### Finding the biaxial strain in the (001) plane that gives Bi2SeO2 (I4/mmm) a set band gap

This section looks at the band gap of Bi2SeO2 (I4/mmm). We look for the biaxial strain in the (001) plane where it equals 0.43 eV, within 0.01 eV. All runs use PBEsol in VASP. Only the following settings are possible for the runs: 0, +0.75, +1.5 and +2.25 %.

We start at +0.75 %. The result is 0.34 eV. The value is too low. With only one run, we do not know which direction helps. We try 0 % next and get 0.43 eV. This result is within the tolerance. The search took two runs in total.